The question is which strain along [100] under uniaxial stress brings the uniaxial stress of NiCu2Sn (Pm) to 0.77 GPa, within 0.10 GPa. It is answered with MACE-MPA-0 in MACE 0.3.16. Values are available at -1, -0.5, +0.5 and +1 %. Other settings have no entries.

First run: at -0.5 %, -0.58 GPa. The last value was too low. It is known that more stretching needs more tensile stress. The next run therefore uses +1 %, and the result is 1.08 GPa. A linear estimate places the target at about +0.72 %. So the next run is at +0.5 %, which gives 0.55 GPa. There is no setting within the tolerance. The target, 0.77 GPa, lies between the results for +0.5 % and +1 %. No other setting falls between these two. Of the two, +0.5 % is closer, with 0.55 GPa. A linear estimate for the target is about +0.71 %.